The task is to find, among 11 crystals of space group P4/nmm, a crystal with a minimum direct gap of 5.418 eV to within 0.200 eV. Each candidate is calculated in turn with HSE06@PBE in GPAW. The calculations start from structures that had already been relaxed with PBE+D3(BJ). The table below gives the known mean atomic mass of each candidate.

\begin{tabular}{lr}
\hline
candidate & mean atomic mass (u) \\
\hline
BaPbF4 & 70 \\
SrBiS2F & 76 \\
CaCdF4 & 38 \\
Bi2S2O & 100 \\
CaSnF4 & 39 \\
LaIO & 94 \\
NaHO & 13 \\
YIO & 77 \\
AgI & 117 \\
BiBrO & 102 \\
ZnSe & 72 \\
\hline
\end{tabular}

Previous results for crystals of space group P4/nmm suggest that their minimum direct gap mostly falls as the mean atomic mass rises, being smaller where the mean atomic mass is higher. This relation guided which candidates were tried.

The first candidate is ZnSe, whose minimum direct gap comes out as 2.476 eV.

The result is below the target, so NaHO, with a lower mean atomic mass of 13 u, is calculated next and gives 5.253 eV.

The search thus ends with this crystal as the one that was sought.